The lattice parameter c of InCuSe2 (P-4m2) as a function of pressure

To pin down the pressure at which InCuSe2 (P-4m2) had a lattice parameter c of 5.714 Å, within 0.003 Å, a series of PET-MAD-S 1.6 runs was made in UPET. Only a fixed set of settings was available for the simulations: 0, 0.5, 1, 1.5 and 2 GPa.

The initial run was made at 0 GPa and gave 5.763 Å. With the current value too high, the search drew on a basic fact: pressure usually shortens the lattice parameters. Following it, the next run was made at 1 GPa and gave 5.729 Å. Drawing a straight line through the two latest results suggested about 1.44 GPa. The nearest setting, 1.5 GPa, gave 5.713 Å. That was close enough to 5.714 Å, and the search ended after three runs.